Calculations with r2SCAN in VASP are used to find the share of O replaced by N at which InAuO2 (R-3m) has a density of states near the Fermi level of 0.36 states/eV per atom, within 0.02 states/eV per atom. Runs are restricted to 0, 7.14, 12.5 and 25 %.

The initial calculation is performed at 25 % and yields 0.46 states/eV per atom. 12.5 % was chosen next and gave 0.35 states/eV per atom. It was selected because the first run, made at an extreme setting, gave a value that was too high, which leaves only the settings on one side. This is within the tolerance, and the search ends after two runs. Exactly 0.36 states/eV per atom is estimated, by interpolation, to be reached at about 13.64 %.